Which of 11 films that contain indium has a band gap of 0.97 eV, within 0.07 eV? The band gap is calculated for one candidate at a time with PBEsol in GPAW 26.7.0.

For each candidate, the mean nearest-neighbour distance is already known from previous calculations. The table below shows these values.

| candidate | crystal structure | film | mean nearest-neighbour distance (Å) |
|---|---|---|---|
| Al6InAg(111) | – | 9 Å, In at the surface | 2.8349 |
| InBi(001) | P4/nmm | 19.5 Å | 3.0723 |
| Ga2InAs3(100) | Imm2 | 8.2 Å | 2.4798 |
| InTe(010) | C2/m | 4.5 Å | 2.8288 |
| LaInPb2(111) | – | 8 Å, Pb at the surface | 3.2830 |
| InAg3(10-10) | P-3m1 | 5.2 Å | 2.7797 |
| AlGaInAs3(010) | Imm2 | 4.1 Å | 2.4448 |
| GaInS3(010) | Cc | 6.7 Å | 2.3429 |
| InTlS2(11-20) | R-3m | 5.8 Å | 2.6078 |
| Al2Ga2InAs5(11-20) | R3m | 4.1 Å | 2.4283 |
| Al5InP6(010) | Cm | 11.7 Å | 2.3627 |

Among films that contain indium, a larger mean nearest-neighbour distance has in earlier results mostly gone together with a smaller band gap. The search draws on this tendency.

For InBi(001), the first candidate, the calculation yields 0.00 eV.

Too low a result points to a crystal with a smaller mean nearest-neighbour distance. The choice is Ga2InAs3(100), with 2.4798 Å. It yields 0.99 eV.

With this result the target is met within the tolerance. This crystal is the answer, and the search took two runs.